Solving for the biaxial strain in the (0001) plane at which Ga4TeSe3 (P3m1) reaches a target band gap

The biaxial strain in the (0001) plane is varied for Ga4TeSe3 (P3m1). The aim is a band gap of 0.363 eV, with a tolerance of 0.020 eV. VASP 6.6.1 computes each run with PBE+D3(BJ). The search is limited to the settings -0.5, 0, +0.5 and +1 %.

At 0 %, the first run yields 0.441 eV. The value lies above the target. The direction is not yet known. So we try +1 %, which gives 0.261 eV. The linear estimate from the last two runs is about +0.43 %. We run the nearest setting, +0.5 %. The result is 0.356 eV. This matches the target of 0.363 eV within the tolerance. The search ends after three runs.

The runs are summarized in the following table. They appear in the order in which they were carried out.

| strain (%) | band gap (eV) |
|---|---|
| 0 | 0.441 |
| 1 | 0.261 |
| 0.5 | 0.356 |